Screening films with (001) faces that contain oxygen for a target electron affinity

In this exercise, we search 12 films with (001) faces that contain oxygen for one with an electron affinity of 4.4 eV, to within 0.1 eV. Each candidate is calculated separately with HSE06@PBE in GPAW. For the geometry, we used structures that had already been relaxed with PBEsol.

Earlier calculations give the band gap of each candidate, listed in the table below.

<table>
<tr><th>candidate</th><th>crystal structure</th><th>film</th><th>band gap (eV)</th></tr>
<tr><td>SnSO(001)</td><td>P2_13</td><td>8.6 Å</td><td>1.588</td></tr>
<tr><td>ZnO(001)</td><td>rock salt</td><td>4.3 Å</td><td>2.531</td></tr>
<tr><td>Al2O3(001)</td><td>C2/m</td><td>21.9 Å</td><td>4.708</td></tr>
<tr><td>In2O3(001)</td><td>C2/c</td><td>5.3 Å</td><td>3.047</td></tr>
<tr><td>LiAlO2(001)</td><td>P4_12_12</td><td>7.8 Å</td><td>5.455</td></tr>
<tr><td>GeO2(001)</td><td>Pbcn</td><td>7.2 Å</td><td>3.822</td></tr>
<tr><td>ZrSO(001)</td><td>P2_13</td><td>5.7 Å</td><td>3.500</td></tr>
<tr><td>TaNO(001)</td><td>C2/m</td><td>12.8 Å</td><td>2.911</td></tr>
<tr><td>TaAlO4(001)</td><td>P2/c</td><td>7.3 Å</td><td>4.857</td></tr>
<tr><td>LiInO2(001)</td><td>I4_1/amd</td><td>4.6 Å</td><td>1.957</td></tr>
<tr><td>SiGeO4(001)</td><td>P2_1</td><td>14.0 Å</td><td>4.596</td></tr>
<tr><td>NbGaO4(001)</td><td>C2/m</td><td>18.9 Å</td><td>5.310</td></tr>
</table>

Among films with (001) faces that contain oxygen, earlier results show the electron affinity mostly falling as the band gap rises: a larger band gap usually means a smaller electron affinity. This guides the search.

First we calculate SnSO(001) and obtain 5.1 eV.

That is too high, so the next candidate should have a larger band gap: ZnO(001), with 2.531 eV. It gives 4.0 eV.

A linear estimate gives a band gap of about 2.188 eV for the target. The nearest remaining candidate is LiInO2(001) (1.957 eV), which gives 4.4 eV.

That is close enough to the target of 4.4 eV, so the search ends with this crystal after three runs.